Of 9 crystals that contain indium, we looked for one with a band gap of 1.55 eV to within 0.06 eV, calculating the band gap with PBEsol in VASP 6.6.1 for one candidate at a time.

The known mean atomic mass of all candidates is given below.

```
candidate             mean atomic mass (u)
In3AuAs2Se2 (P-4m2)                 106.15
Al3Ga2In2P7 (I-4m2)                  47.63
Al2In5As6N (Imm2)                    77.97
AlInBi2 (P-4m2)                     139.94
In2Ag (antifluorite)                112.50
ZnInSiN3 (Cc)                        41.72
Y3AlIn2N6 (P31m)                     50.62
ScAlGaInN4 (Imma)                    39.06
La2Sc8AlInN12 (C2/m)                 39.47
```

For crystals that contain indium, a higher mean atomic mass had mostly come with a smaller band gap in earlier results, so the search followed that trend.

The first candidate was ScAlGaInN4, with a band gap of 1.93 eV. To bring the value down, we picked Y3AlIn2N6, with a higher mean atomic mass of 50.62 u, and obtained 0.71 eV. The linear estimate pointed to a mean atomic mass of about 42.66 u. Among the remaining candidates, ZnInSiN3 was nearest with 41.72 u, and it gave 1.56 eV. That matched the target of 1.55 eV, so the search stopped after three runs.